**Finding the share of S replaced by O at which CaS (rock salt) reaches a set density**

For CaS (rock salt) I look for the share of S replaced by O that brings the density to 2.66 g/cm³, give or take 0.03 g/cm³, using PBEsol in VASP. I can only run the calculations at 0, 25, 50, 75 and 100 %.

Run 1, at 100 %, gives 3.42 g/cm³. Result of the first run too high, and that run used the extreme setting at its end of the range. So I can only move one way. 75 % gives 3.08 g/cm³. Taking the last two points as a straight line puts the target at roughly 44 %, so I go to 50 %, the nearest setting. It gives 2.88 g/cm³. The linear estimate from the last two runs is about 23 %. Nearest setting available: 25 %. Result: 2.75 g/cm³. A straight line through the last two runs reaches the target at about 8 %. The nearest available setting is 0 %, which gives 2.67 g/cm³. Close enough to 2.66 g/cm³. I stop the search after five runs.